Search among crystals that contain beryllium for a target band gap

Among 13 crystals that contain beryllium, one with a band gap of 6.40 eV is sought. The tolerance is 0.20 eV. Candidates are calculated one after another with PBEsol+D3(BJ) in GPAW 26.7.0.

The mean nearest-neighbour distance of each candidate is known from earlier calculations. The table lists these values.

```
candidate       structure  mean nearest-neighbour distance (Å)
Zn3BeTe4             P3m1                                 2.52
BeO             rock salt                                 1.81
Zn2BeSeS2            P3m1                                 2.24
BeCd3TeSe3           P3m1                                 2.48
BeCdSeS              P3m1                                 2.26
BeS           zinc blende                                 2.08
Zn3BeS4              P3m1                                 2.22
BeO              P4_2/mnm                                 1.62
Zn3BeSe4             P3m1                                 2.34
CsRbNa2Be2F8           P3                                 1.84
RbNaBeF4             P6_3                                 1.83
BeHgS2                R3m                                 2.18
BeCl2           CdI2 type                                 2.23
```

The choice of candidates is guided by earlier results. For crystals that contain beryllium, those with a larger mean nearest-neighbour distance mostly have a smaller band gap.

1. A first calculation for Zn3BeS4 yields a band gap of 2.67 eV.
2. Too low a value calls for a smaller mean nearest-neighbour distance. The next candidate is CsRbNa2Be2F8, at 1.84 Å. The result is 6.35 eV.

The target of 6.40 eV is reached within the tolerance. This crystal is the answer, found after two runs.